The aim is to find, among 8 films with (110) faces, one with a net spin moment per atom of 1.70 μB, give or take 0.07 μB. Candidates are calculated one by one with LDA in VASP 6.6.1. The structures used here had been relaxed beforehand with a different method, PBE.

Earlier calculations already give the density of states near the Fermi level of each candidate:

| candidate | crystal structure | film | DOS within 0.2 eV of the Fermi level (states/eV per atom) |
|---|---|---|---|
| CoNiSi2(110) | Pmm2 | 6.6 Å | 0.6 |
| Al2CoNi(110) | P4/mmm | 10.2 Å | 0.6 |
| Co3Ir2Si5(110) | – | 10 Å, Ir at the surface | 0.6 |
| Fe2NiRu(110) | P4/mmm | 8.4 Å | 1.7 |
| MnFeCoPt(110) | P4mm | 8.2 Å | 0.8 |
| Fe3Si(110) | Fm-3m | 9.9 Å | 1.0 |
| AlFe3(110) | Fm-3m | 6.1 Å | 1.1 |
| Co3Ni2Si5(110) | – | 10 Å, Ni at the surface | 0.8 |

Previous results for films with (110) faces point to a simple pattern. Where the density of states near the Fermi level is higher, the net spin moment per atom is mostly larger as well, and the search follows that.

The search opens with Co3Ir2Si5(110), and the result is 0.10 μB. Too low, so the next pick has a higher density of states near the Fermi level. That is AlFe3(110), at 1.1 states/eV per atom, and it comes out at 1.66 μB. That matches 1.70 μB closely enough, so this crystal is the one.